**Which of the crystals of space group P4/nmm has the wanted formation energy**

Target: a formation energy of −0.381 eV/atom, give or take 0.020 eV/atom. Candidates: 9 crystals of space group P4/nmm. Method: RPA@r2SCAN in VASP, one crystal per run. The geometries come from an earlier relaxation with r2SCAN, not from the method used for the values.

Known beforehand, the mean atomic mass of the candidates:

| candidate | mean atomic mass (u) |
|---|---|
| NaMgP | 26 |
| Cu2Ge | 67 |
| TaPd | 144 |
| WMoSi4 | 65 |
| NbPd | 100 |
| CaHF | 20 |
| HfInN2 | 80 |
| NaZnP | 40 |
| TiAu | 122 |

Among crystals of space group P4/nmm, a higher mean atomic mass has mostly gone with a higher formation energy in earlier results, so the search uses that. Cu2Ge first. Its formation energy is 0.074 eV/atom. The result is above the target, so we move to a lower mean atomic mass. NaZnP has 40 u and gives −0.544 eV/atom. The result is below the target, so we move to a higher mean atomic mass. WMoSi4 has 65 u and gives −0.362 eV/atom. This is the crystal that was sought, with a value matching −0.381 eV/atom.